Searching crystals of 5 elements for a chosen mean nearest-neighbour distance

Which of 8 crystals of 5 elements has a mean nearest-neighbour distance of 3.120 Å, within 0.040 Å? We calculated the mean nearest-neighbour distance one candidate at a time with MS2 in VASP.

We already had the mean atomic mass of each candidate, listed here.

| candidate | structure | mean atomic mass (u) |
|---|---|---|
| CsSnIBrCl | Pmmm | 99 |
| Mg2CdHgSeS3 | Amm2 | 67 |
| MgCdHg2SeS3 | Pm | 89 |
| Ca2Cd2SbAsI2 | Fmm2 | 94 |
| KLaZrTiO6 | I-4 | 41 |
| CsRbNa2Be2F8 | P3 | 31 |
| BaTiSnPbO6 | F-43m | 61 |
| YSc2AlSi4O14 | C2 | 25 |

For crystals of 5 elements, earlier results show a larger mean nearest-neighbour distance mostly where the mean atomic mass is higher, so this trend guides the search.

The first candidate is YSc2AlSi4O14, whose mean nearest-neighbour distance comes out as 1.706 Å. This is too low, so we turned to a crystal with a higher mean atomic mass: Ca2Cd2SbAsI2, whose mean atomic mass is 94 u, gives 2.780 Å. As this falls short of the target, we moved to CsSnIBrCl, a crystal with a higher mean atomic mass (99 u), which gives 3.126 Å. The target, 3.120 Å, is thus matched within the tolerance, and the search ends with this crystal after three runs.